**Effect of biaxial strain in the (001) plane on the volume per atom of PtW3 (Pm-3n)**

The question is which biaxial strain in the (001) plane brings the volume per atom of PtW3 (Pm-3n) to 15.70 Å³, within 0.03 Å³. It is answered with PET-OMAD-S in UPET. The data set covers -1, 0, +1 and +2 % and no other settings.

The search begins at 0 %, with a result of 15.50 Å³. The last value was too low. It is known that stretching a crystal usually gives it more volume. The next run therefore uses +2 %, and the result is 15.93 Å³.

A linear estimate places the target at about +0.9 %. So the next run is at +1 %, which gives 15.71 Å³. This matches the target of 15.70 Å³ within the tolerance. The search stops after three runs.